**Search over biaxial strain in the (001) plane for a target mean nearest-neighbour distance in CaMnPb2 (I4/mmm)**

At which biaxial strain in the (001) plane does the mean nearest-neighbour distance of CaMnPb2 (I4/mmm) come to 3.0646 Å, within 0.0040 Å? Calculations with PBE in VASP 6.6.1 are used to answer this. Only the settings -1, 0, +1 and +2 % were available for the runs.

Starting at 0 %, the calculation gives 3.0515 Å. It is known that stretching a crystal usually moves its atoms apart. With the current value too low, this points to +1 %, and the result there is 3.0721 Å. No available setting reaches the target of 3.0646 Å within the tolerance. It lies between the results for the neighbouring settings 0 % and +1 %, but neither comes close enough. The closest is +1 %, with 3.0721 Å, and a straight line between the two results reaches 3.0646 Å at about +0.6 %.